This part of the data set records a search for the pressure that brings the minimum direct gap of WO3 (P4/ncc) to 2.994 eV, to within 0.020 eV, using calculations with HSE06@PBE in GPAW 26.7.0. The crystal structures used here had already been relaxed with PBEsol before these calculations were run. Because runs are possible only at 0, 2, 4 and 8 GPa, any setting outside this list lies beyond what the data set can address.

The first run, at 0 GPa, gives 2.637 eV.

The search began at one end of the settings, where the result turned out too low. Only one direction was left open after that, and the following run, at 4 GPa, gave 2.871 eV.

According to a linear estimate based on the last two runs, the target is reached at about 6.1 GPa. The nearest available setting is 8 GPa, where the result is 2.980 eV.

This is within the tolerance of the target, so the search ended here after three runs.